Target: a longitudinal speed of sound of 2.316 km/s for Pb (fcc), within 0.060 km/s, set by share of Pb replaced by Ag. Runs use PBEsol in VASP 6.6.1. The accessible settings are limited to 0, 25, 50, 75 and 100 %.

A first run at 100 % yields 3.914 km/s. The first run used an extreme setting and gave a value that is too high, which leaves settings on one side only. The next is 75 %, giving 3.152 km/s. A straight line through the last two runs reaches the target at about 48 %. The nearest available setting, 50 %, gives 2.590 km/s. The change went the right way but not far enough. At 25 %, further on, the result is 2.489 km/s. Right direction, too short a step. The next run, further on at 0 %, gives 2.346 km/s. This meets the target within the tolerance, and no further runs are needed.